The biaxial strain in its plane giving GeSeS (single layer) a mean nearest-neighbour distance of 2.512 Å (within 0.003 Å) is sought. Each run uses PBE in GPAW. Runs are available only at -1.5, 0, +1.5 and +3 %.

First run at 0 % gives 2.493 Å. Value so far is too low. Since stretching a crystal usually moves its atoms apart, the next setting is +1.5 %, which gives 2.511 Å. This is within the tolerance around the target of 2.512 Å, so the search ends here after two runs.